## Adjustment of biaxial strain in the (001) plane to set the band gap of Ga3AlAs4 (P-43m)

The band gap of Ga3AlAs4 (P-43m) was to be brought to 0.40 eV, within 0.02 eV, by choice of the biaxial strain in the (001) plane. The runs used WC in SIESTA 5.4.2. The structures used here came from an earlier relaxation with r2SCAN. Only the settings -1.2, 0, +1.2 and +2.4 % were available for the runs.

The run at 0 % came first and gave 0.74 eV. Too high so far. One run alone could not show the direction, and a second was made at +1.2 %, with 0.57 eV.

From the last two runs, a linear estimate pointed to about +2.4 %. At +2.4 %, the nearest setting available, the result was 0.39 eV. The value lay within the tolerance, which ended the search.

The table below records every run in the order in which it was carried out.

\begin{tabular}{lr}
\hline
strain (\%) & band gap (eV) \\
\hline
0 & 0.74 \\
1.2 & 0.57 \\
2.4 & 0.39 \\
\hline
\end{tabular}